We look for a crystal with an effective hole mass of 0.952 mₑ, give or take 0.080 mₑ, among 13 crystals of three elements. The effective hole mass is computed for one candidate after another, with PBE in GPAW. The table below lists the minimum direct gap for each candidate, taken from earlier calculations.

| candidate | minimum direct gap (eV) |
|---|---|
| Al2GaN3 (I4/mmm) | 3.1 |
| Al4GeO8 (C2/m) | 3.8 |
| K4NaCl5 (C2/m) | 5.0 |
| SnPSe3 (P2_1/c) | 1.4 |
| Si3GeC2 (C222_1) | 0.3 |
| MgHgS2 (P3m1) | 0.8 |
| TaCuN2 (R-3m) | 0.9 |
| Li4SeS (R-3m) | 3.6 |
| Cs3ICl2 (P-6m2) | 3.7 |
| TiPtSi (half-Heusler) | 1.7 |
| BaCaO2 (P-6m2) | 2.9 |
| K4CdP2 (R-3m) | 0.9 |
| NaInTe2 (I4/mcm) | 0.8 |

Past results for crystals of three elements point the way: a larger minimum direct gap has mostly come with a larger effective hole mass, and the choice follows from that.

Our first calculation is for TaCuN2 and gives 0.340 mₑ.

Below the target. TiPtSi has a larger minimum direct gap, 1.7 eV, and gives 0.754 mₑ.

Too low a value calls for a larger minimum direct gap. The candidate BaCaO2, with 2.9 eV, is calculated next and gives 0.913 mₑ.

This crystal meets the requirement, which finishes the search after three runs.